Choosing the biaxial strain in the (0001) plane for MgSiO3 (R-3) to reach a set minimum direct gap

This search looks for the biaxial strain in the (0001) plane that brings the minimum direct gap of MgSiO3 (R-3) to 6.42 eV, with a tolerance of 0.10 eV, using r2SCAN calculations run in GPAW. Only the settings -3, -1.5, 0, +1.5 and +3 % were available for the runs.

The initial setting is −1.5 %, and it gives 7.49 eV. This is too high, and a single run does not show which way to go. A second run at 0 % gives 7.14 eV.

From a straight line through the latest two values, the target falls at roughly +3.1 %. Running the nearest setting, +3 %, gives 6.16 eV. Based on a linear estimate through the last two runs, the target should lie at about +2.2 %. At +1.5 %, the nearest available setting, the result is 6.66 eV. The target of 6.42 eV lies between the results for +1.5 % and +3 %. These are neighbouring settings, and neither is within the tolerance, so the search stops without a match. Of the two, +1.5 % is closer, at 6.66 eV. Drawing a straight line between the results, the target would be reached at about +2.2 %.